For Al3InO6 (R3), which biaxial strain in the (10-10) plane brings the density to 4.895 g/cm³, give or take 0.007 g/cm³? We find out by running MACE-MPA-0 in MACE 0.3.16. In this set of calculations, runs are possible at -0.75, 0, +0.75 and +1.5 % and nowhere in between.

Our first calculation is at 0 %, and it gives 4.994 g/cm³. We are too high at the moment. Recall that stretching a crystal usually lowers its density. Following that, we try +1.5 % next, which gives 4.895 g/cm³. This lands close enough to 4.895 g/cm³, and we stop.